Take 11 crystals that contain germanium. We're looking for a band gap of 2.0 eV, to within 0.2 eV. We compute one candidate at a time, with HSE06 in the unnamed code. One thing to know: the crystal structures came from an earlier relaxation with PBEsol.

The table lists the mean atomic mass for each candidate. We have those numbers already.

```
candidate              mean atomic mass (u)
Ge3N2O3 (Cmcm)                           37
GeSn2N4 (P2_1/m)                         52
Ge2Se3S (P1)                             69
HfSi3Ge2Sn2O16 (Pmm2)                    38
Cs4HfGeCl12 (R-3m)                       67
Si3GeO8 (Cmmm)                           24
Si6GeSn3 (R3m)                           60
Si6Ge7Sn (C2)                            57
SiGe2SnO8 (Cmm2)                         35
LuScSiGeO7 (P1)                          39
Ge3PbO8 (Cmmm)                           46
```

We look at earlier results for crystals that contain germanium. Those with a higher mean atomic mass mostly show a smaller band gap. So we choose with that in mind.

The first run is Si3GeO8, and it gives 6.0 eV. Above target. Next is Si6Ge7Sn, whose mean atomic mass is higher, at 57 u. We get 1.1 eV. Put a straight line through the last two results. It puts the target at a mean atomic mass of about 51 u. Of those left, GeSn2N4 comes closest, at 52 u. It gives 1.9 eV. So this is the crystal we were looking for.